The task: find the pressure at which Si2SnO6 (C2) has a lattice parameter c of 5.6909 Å, to within 0.0090 Å. We compute with PBE in Quantum ESPRESSO. The set of possible settings consists of 0, 1.5, 3 and 6 GPa and nothing in between.

The search begins at 0 GPa, which gives 5.7540 Å. We know that pressure usually shortens the lattice parameters. With the current value too high, this points to 3 GPa, which yields 5.6404 Å. A straight line through the last two runs reaches the target at about 1.7 GPa. The nearest available setting, 1.5 GPa, gives 5.6899 Å. We accept this result, since it falls within the tolerance around the target 5.6909 Å. The search ends after three runs.